I looked for a crystal among 13 crystals of three elements whose effective electron mass is 0.769 mₑ to within 0.030 mₑ, computing one at a time with TPSS in VASP 6.6.1. The structures were relaxed with PBEsol beforehand. Each candidate's minimum direct gap, from earlier calculations:

```
candidate	minimum direct gap (eV)
Ca4As2O (I4/mmm)	1.482
Mg3Sn2O5 (I4/mmm)	1.323
GeSO3 (P2_1/m)	3.390
GaAlP2 (P3m1)	1.799
SnTeO4 (Cmmm)	1.859
Si3Sn2C5 (R3m)	1.901
AlCuO2 (R-3m)	2.626
Cd5Te4Se (R3m)	0.643
AlGa3O6 (Cm)	2.849
Zn2SiO4 (I-42d)	2.995
Ga4As3P (Pmm2)	0.947
Al3InO6 (R3)	3.893
Si3SnO8 (P3)	3.727
```

The choice uses a trend from earlier results for crystals of three elements: where the minimum direct gap is larger, the effective electron mass is mostly larger too.

1. Mg3Sn2O5 goes first and gives an effective electron mass of 0.288 mₑ.
2. Fell short. Next, Si3SnO8, whose minimum direct gap is larger at 3.727 eV, gives 0.764 mₑ.

That is the one, so no further candidates need to be checked.